**Search over strain along [1-100] under uniaxial stress for a target volume per atom in Li2TaNbO6 (R-3)**

Using PBE in VASP, we searched for the strain along [1-100] under uniaxial stress that brings the volume per atom of Li2TaNbO6 (R-3) to 11.00 Å³, with a tolerance of 0.01 Å³. Only the settings 0, +0.8, +1.6 and +2.4 % were available for runs, and no values between them have been computed.

Our starting point was 0 %, where the calculation gave 10.86 Å³. Since stretching a crystal usually gives it more volume, and the value found so far was too low, the search shifted to +0.8 %, where the result was 10.90 Å³. The last two runs, joined by a straight line, point to about +2.80 %. At +2.4 %, the nearest setting we could use, the calculation gave 11.00 Å³. The result matches the target of 11.00 Å³ within the tolerance, and with three runs made the search was finished.